Calculations with PBE in VASP are used to determine the biaxial strain in the (10-10) plane at which the density of AlSb (wurtzite) equals 4.05 g/cm³, within 0.01 g/cm³. Calculations can be carried out at the following settings only: -2, -1, 0, +1 and +2 %.

A first run is made at 0 %, and a value of 4.08 g/cm³ is obtained. The next setting is fixed by the observation that stretching a crystal usually lowers its density. As the present value is too high, the run is made at +2 %. It gives 3.97 g/cm³. If the last two points are joined by a straight line, the target is met at roughly +0.5 %. At +1 %, the nearest setting that can be used, the result is 4.03 g/cm³. Between 0 % and +1 %, which are neighbours among the available settings, the result passes through 4.05 g/cm³. Neither value is within the tolerance, however. The setting +1 % comes closest, giving 4.03 g/cm³. If a straight line is drawn between the two results, the target is met at about +0.6 %.